## Finding the biaxial strain in the (10-10) plane at which MgTe (wurtzite) reaches a chosen volume per atom

The aim here is to find the biaxial strain in the (10-10) plane at which the volume per atom of MgTe (wurtzite) reaches 33.265 Å³, within 0.060 Å³. This is done with calculations using PET-OMAD-S+D3(BJ) in UPET. It should be kept in mind that runs are possible only at 0, +1.5, +3 and +4.5 %.

At 0 %, the first calculation gives 32.046 Å³. The current result is too low. From physics it is known that stretching a crystal usually gives it more volume. Following this, the next run used +3 % and gave 32.879 Å³. From the last two runs, a straight line would reach the target near +4.4 %. Since the nearest available setting is +4.5 %, the next run uses it and gives 33.278 Å³. With this value inside the tolerance, the search is finished.